This section follows a search for the pressure at which the minimum direct gap of ScGaIn2N4 (Cm) equals 2.248 eV within 0.010 eV, using HSE06 in VASP. The geometries entering these calculations come from an earlier relaxation with PBEsol. We cannot choose the setting freely, because runs are possible only at 0, 2.5, 5 and 7.5 GPa.

The search begins at 0 GPa, where the value is 2.096 eV.

Since the first run, made at the end of the range, gave a value that was too low, every setting that could raise it lies on the same side. We take 2.5 GPa next and find 2.177 eV.

A linear estimate based on the last two runs places the target at roughly 4.7 GPa. At 5 GPa, the closest setting we can use, the result is 2.252 eV.

This agrees with the target within the tolerance, which concludes the search.